To find a crystal among 9 crystals of two elements with a band gap of 4.705 eV, within 0.100 eV, the candidates were calculated one by one with r2SCAN0, using VASP 6.6.1. The structures used here had previously been relaxed with r2SCAN. The following table lists the known mean atomic mass of each candidate.

```
candidate           mean atomic mass (u)
MgTe (rock salt)                      76
SnTe (rock salt)                     123
MgTe (zinc blende)                    76
Ga4C3 (R-3m)                          45
CdS (zinc blende)                     72
GeTe (R3m)                           100
TiO2 (I4_1/amd)                       27
GaN (wurtzite)                        42
SnO2 (Pccn)                           50
```

For crystals of two elements, a higher mean atomic mass had mostly coincided with a smaller band gap in earlier results, so candidates were selected with this in mind. The calculation for GeTe, the first candidate, gave 1.388 eV. This was too low, so a crystal with a lower mean atomic mass was tried next: GaN, with a mean atomic mass of 42 u. It gave 4.153 eV. From the last two results, a straight line suggested a mean atomic mass of about 30 u. Among those left, TiO2 was nearest at 27 u, and its result was 4.704 eV. This crystal met the target within the tolerance, which concluded the search after three runs.